## Solution: choosing the biaxial strain in the (100) plane that gives ZrHfO4 (Pc) its wanted volume per atom

For ZrHfO4 (Pc), find the biaxial strain in the (100) plane at which the volume per atom comes to 11.35 Å³ within 0.02 Å³. Each run is a calculation with PET-OMAD-S in UPET. At settings other than -1.5, -0.75, 0, +0.75 and +1.5 %, no runs are possible.

At 0 %, the first run gives 11.47 Å³. Next step: -0.75 %, chosen because the value is too high and stretching a crystal usually gives it more volume. This run gives 11.35 Å³. Here the result meets the target of 11.35 Å³ within the tolerance, and the search is finished.